The strain along [110] under uniaxial stress at which the mean nearest-neighbour distance of Cr2FeS4 (spinel) reaches 2.2889 Å, within 0.0030 Å, is sought. It is determined by calculations with SevenNet-0 in SevenNet. Runs are limited to the following settings: -1.2, 0, +1.2 and +2.4 %.

At 0 %, a value of 2.2692 Å is obtained. Because stretching a crystal usually moves its atoms apart, a value that is too low indicates on which side the search should continue. Accordingly, +1.2 % is tried next, and 2.2892 Å is obtained. Agreement with the target within the tolerance is reached, and the search is closed, two runs having been made. Interpolating between the runs, a value of exactly 2.2889 Å is expected at about +1.18 %.